## Screening crystals of space group R-3m by mean nearest-neighbour distance

This search goes through 13 crystals of space group R-3m looking for a mean nearest-neighbour distance of 2.675 Å within 0.030 Å. The mean nearest-neighbour distance of each candidate comes from a separate WC calculation in SIESTA. Each candidate's mean atomic mass is available from the outset and is listed below.

| candidate | mean atomic mass (u) |
|---|---|
| CoCu | 61.24 |
| LiYS2 | 39.99 |
| LuSiO | 73.02 |
| Zr2V3Ni | 65.66 |
| YTlS2 | 89.35 |
| BaC2 | 53.78 |
| KScO2 | 29.01 |
| Sc5Al2N7 | 26.91 |
| YTlSe2 | 112.81 |
| ZrVC2 | 41.55 |
| Zr2V3Fe | 65.19 |
| K4LiF5 | 25.83 |
| YTlTe2 | 137.12 |

The search draws on a trend seen in earlier results for crystals of space group R-3m: a higher mean atomic mass mostly comes with a larger mean nearest-neighbour distance.

1. The first candidate is K4LiF5, and its mean nearest-neighbour distance comes out at 2.530 Å.
2. The result is below the target. Next is LiYS2, whose mean atomic mass is higher at 39.99 u, and it comes out at 2.702 Å.

This is the crystal we were looking for, and the search ends here.